The task is to find, among 8 crystals of two elements, a crystal with a band gap of 8.12 eV give or take 0.10 eV. We work through the candidates one by one, using ωB97X in VASP. The crystal structures had been relaxed beforehand with r2SCAN. We already know the mean atomic mass of all candidates, as the following table shows.

| candidate | structure | mean atomic mass (u) |
|---|---|---|
| GaAs | zinc blende | 72.3 |
| ZnS | zinc blende | 48.7 |
| HgS | zinc blende | 116.3 |
| SnO2 | rutile | 50.2 |
| TiS2 | Fd-3m | 37.3 |
| BN | zinc blende | 12.4 |
| SnS | Pnma | 75.4 |
| GaN | wurtzite | 41.9 |

Among crystals of two elements, a higher mean atomic mass usually goes with a smaller band gap, according to earlier results. This helps us decide which candidate to try next.

The search opens with SnO2, whose calculated band gap is 7.82 eV. We are too low, which points to a crystal with a lower mean atomic mass. With 48.7 u, ZnS fits, and it gives 8.03 eV. This is the crystal we were looking for.